We look for a crystal among 12 sheets that contain platinum whose electron affinity is 4.723 eV, to within 0.030 eV. Each candidate is calculated in turn, using PBE+D3(BJ) in GPAW.

Earlier calculations give the mean nearest-neighbour distance for every candidate. The following table lists them.

| candidate | form | mean nearest-neighbour distance (Å) |
|---|---|---|
| PtSe2 | parallel, Se over Pt | 2.5163 |
| Pt2Se3S | single layer | 2.4595 |
| PtO2 | turned 180°, O over O | 2.0426 |
| PtTe2 | parallel, Te over Te | 2.6860 |
| PtSnSe2S2 | single layer | 2.4809 |
| Pt2SnS6 | single layer | 2.4158 |
| VPt2Se6 | 2 layers | 2.4776 |
| HfPt2S6 | 2 layers | 2.4234 |
| Pt3Se4S2 | single layer | 2.4560 |
| HfPtS4 | 2 layers | 2.4322 |
| PtS2 | turned 180°, S over S | 2.3919 |
| PdPtS4 | 2 layers | 2.3869 |

The choice of candidates follows a trend seen in earlier results for sheets that contain platinum. In these, a larger mean nearest-neighbour distance usually comes with a smaller electron affinity.

First, VPt2Se6 is calculated. The result is 4.781 eV. Too high, so we move to a larger mean nearest-neighbour distance. The candidate is PtSnSe2S2, at 2.4809 Å. The calculation yields 4.721 eV. This matches the target of 4.723 eV within the tolerance. It is the crystal that was sought.